We want the biaxial strain in the (0001) plane at which the density of Bi2Sb2Te3Se3 (R3m) reaches 7.36 g/cm³, within 0.01 g/cm³, and we find it with PBE+D3(BJ) calculations in VASP 6.6.1. We can only run calculations at -3, -2, -1 and 0 %, so those are the settings we have to work with.

Running first at -1 %, we get 7.21 g/cm³.

Right now we are too low. Here the physics helps: stretching a crystal usually lowers its density. That points us to -3 %, which gives 7.36 g/cm³. We now hit 7.36 g/cm³ within the tolerance, which finishes the search after two runs.